This search looks for the pressure that brings the minimum direct gap of Se (R-3) to 0.86 eV, within 0.02 eV, using LDA (VWN) in FLEUR MaX-R8.1. Before these runs, all structures were relaxed using HSE06+D3. Calculations are available at 0, 2, 4, 6 and 8 GPa and at no other settings.

Run one is at 4 GPa and gives 1.03 eV.

Too high. With one point the direction is unknown, so the next run is at 8 GPa, giving 0.86 eV.

This is within the tolerance, so the search ends.